Our aim is a crystal with a mean nearest-neighbour distance of 2.017 Å, within 0.050 Å, among 11 crystals that contain lanthanum. We calculate candidates one after the other with PBE in SIESTA 5.4.2. Each candidate comes with a known mean atomic mass, listed below.

| candidate | structure | mean atomic mass (u) |
|---|---|---|
| LaScAl2O6 | R3 | 33.38 |
| LaYAl2O6 | P4/mmm | 37.78 |
| BaLaScO4 | I4mm | 55.03 |
| LaRe2SiC | Cmcm | 110.29 |
| La4SeSO4 | P2/m | 73.07 |
| LaNi2P2 | I4/mmm | 63.65 |
| LaSb | rock salt | 130.34 |
| LaRh2 | cubic Laves | 114.91 |
| LaY2 | P-6m2 | 105.57 |
| LiLaPbP2 | Pmmm | 83.00 |
| CaLaMg4 | F-43m | 46.03 |

For crystals that contain lanthanum, earlier results show that the mean nearest-neighbour distance mostly rises with the mean atomic mass, with a higher mean atomic mass giving a larger mean nearest-neighbour distance. This steers the search. Our first calculation, for LaSb, yields a mean nearest-neighbour distance of 3.277 Å. To bring the value down, we take BaLaScO4, a crystal with a lower mean atomic mass of 55.03 u. The result is 2.211 Å. By linear estimate from the last two results, the target lies near a mean atomic mass of 41.32 u. The closest remaining candidate, LaYAl2O6 at 37.78 u, gives 2.032 Å. This crystal meets the criterion, and the search closes.